This protocol describes a search for the share of Sn replaced by Ge at which the formation energy of Sn3N4 (I-43d) equals -0.041 eV/atom within 0.009 eV/atom. All runs use PBEsol in Quantum ESPRESSO. For this question, only the settings 0, 33.3, 66.7, 83.3 and 100 % are open to us in the runs.

The first run, at 100 %, gives -0.144 eV/atom. The first run used a setting at one end of the available range, and its result came out too low. Only settings on one side are left to try, so the next run uses 83.3 %. It gives -0.059 eV/atom. The last change helped but did not go far enough. Going on to 66.7 % gives -0.016 eV/atom. Result of the search: no setting found. Neighbouring settings 66.7 % and 83.3 % give values on either side of the target of -0.041 eV/atom, and both are outside the tolerance. Closest setting: 83.3 %, at -0.059 eV/atom. Linear estimate for the target: about 76 %.